This entry documents a search among 12 crystals that contain oxygen for an effective electron mass of 0.55 mₑ (tolerance 0.01 mₑ), evaluating candidates individually with PBEsol+D3 in SIESTA. Before the present calculations, each structure was relaxed with PBE. Values of band gap from earlier calculations are available for all candidates and are shown here.

```
candidate	structure	band gap (eV)
SrCO3	Pnma	4.520
Mg3CdO4	P3m1	1.095
Si3Ge2O10	C2	4.567
BaCO3	Pnma	4.274
MgGa4CdO8	F-43m	2.064
MgIn4CdO8	F-43m	1.196
LiBiO3	R-3c	0.414
Mg2ZnCdO4	P3m1	0.721
Mg4Zn3O7	R3m	2.259
MgAl4CdO8	F-43m	3.427
MgSiO3	R32	4.675
Zn4SiGeO8	I-4	2.224
```

Earlier results for crystals that contain oxygen show that those with a larger band gap mostly have a larger effective electron mass. This guides the choice of the next candidate.

The first calculation, for Zn4SiGeO8, yields 0.28 mₑ. This result is too low. A crystal with a larger band gap is therefore next. This is BaCO3, with a band gap of 4.274 eV. It gives 0.55 mₑ. As the result falls within the tolerance, this crystal is the one the search was for.